### Finding the biaxial strain in the (0001) plane that gives MoSeS (P-6m2) the mean nearest-neighbour distance we want

The question here is at which biaxial strain in the (0001) plane the mean nearest-neighbour distance of MoSeS (P-6m2) reaches 2.4594 Å, within 0.0007 Å. We'll answer it with PBE+D3(BJ) calculations in VASP. Keep in mind that the choices are -2.25, -1.5, -0.75 and 0 %. We can't do a run at any other setting.

At 0 %, the result is 2.4643 Å. The value so far is too high, and we know that stretching a crystal usually moves its atoms apart. That points us to -1.5 %, which gives 2.4549 Å. If you draw a straight line through the last two points, it reaches the target near -0.78 %. So we go to -0.75 %, the closest available, and get 2.4595 Å. This result meets the target within the tolerance, and with three runs made, we're finished.

Here are all the runs from above, in the order we did them.

| strain (%) | mean nearest-neighbour distance (Å) |
|---|---|
| 0 | 2.4643 |
| -1.5 | 2.4549 |
| -0.75 | 2.4595 |